We look for an estimated Vickers hardness of 17.5 GPa, within 1.0 GPa, among 12 crystals that contain nitrogen. Each candidate is calculated in turn with r2SCAN in the unnamed code. The table below collects the mean nearest-neighbour distance for every candidate, as found in earlier calculations.

```
candidate  structure  mean nearest-neighbour distance (Å)
Sn3N4         P6_3/m                                 2.03
AlGaPN        P222_1                                 2.07
Ga5AsP3N        Imm2                                 2.27
AlIn3N4         P3m1                                 2.05
Si3Ge3N8          C2                                 1.76
GaIn5N6         P31m                                 2.07
Si3N4          I-43d                                 1.74
B6PN5             Cm                                 1.60
B4PN3          P-43m                                 1.67
SiGe5N8          I-4                                 1.80
Al5GaN6         P31m                                 1.89
AlGaIn4N6       P3m1                                 2.04
```

In previous results for crystals that contain nitrogen, the estimated Vickers hardness is mostly lower when the mean nearest-neighbour distance is larger. That trend guides which candidate to try.

Candidate 1 is Si3Ge3N8. The calculation gives 20.6 GPa. That is above the target, so the next candidate has a larger mean nearest-neighbour distance: SiGe5N8, at 1.80 Å. It gives 18.0 GPa. Since this lies within the tolerance, the search ends with this crystal.